Calculations with LDA in CP2K 2026.2 are used to find out at which strain along [11-20] under uniaxial stress the transverse strain of In3Ni2 (P-3m1) equals -0.239 %, to within 0.050 %. Only the settings -1.6, -0.8, +0.8 and +1.6 % can be computed.

A first run is made at -0.8 %. It gives 0.263 %. So far the value is too high. It is known that a crystal that is stretched in one direction usually shrinks across it, and this points to +1.6 % as the next setting. The run there returns -0.491 %. The last two results define a straight line that reaches the target at about +0.80 %. Since the closest setting available is +0.8 %, the next run uses it and gives -0.251 %. This value matches -0.239 % within the tolerance, which ends the search.